The task is to find the share of Zn replaced by Cd that brings the Young's modulus of ZnO (zinc blende) to 84.2 GPa, within 3.0 GPa. Each run uses SevenNet-l3i5 in SevenNet. Runs are possible at 0, 25, 50, 75 and 100 % only.

The initial setting is 100 %, and the result is 55.8 GPa.

The opening run takes the outermost setting and falls short of the target. No setting lies further out, so the next candidate is 75 %. It gives 63.0 GPa.

A straight line through the two latest results meets the target near 1 %. The closest available setting is 0 %, which gives 107.0 GPa.

The last two runs, joined by a straight line, point to about 39 %. The search takes 50 %, the nearest available, and obtains 72.5 GPa.

By a linear estimate from the last two runs, the target lies at about 33 %. At the nearest setting, 25 %, the result is 84.5 GPa.

This result is close enough to 84.2 GPa, and the search ends after five runs.